# Which pressure gives FeAs2 (Pnnm) the lattice parameter c we want

I search for the pressure that gives FeAs2 (Pnnm) a lattice parameter c of 2.847 Å, within 0.007 Å. The runs use PET-OMAD-S in UPET. Keep in mind that the setup allows 0, 5, 10 and 20 GPa and nothing else.

The first result, at 10 GPa, is 2.770 Å. The value so far is too low. Since pressure usually shortens the lattice parameters, I move to 5 GPa, which gives 2.809 Å.

Going by a straight line through the last two points, the target lies at about 0.1 GPa. So I take 0 GPa, the nearest setting, which gives 2.850 Å. That is within the tolerance, and the search stops here.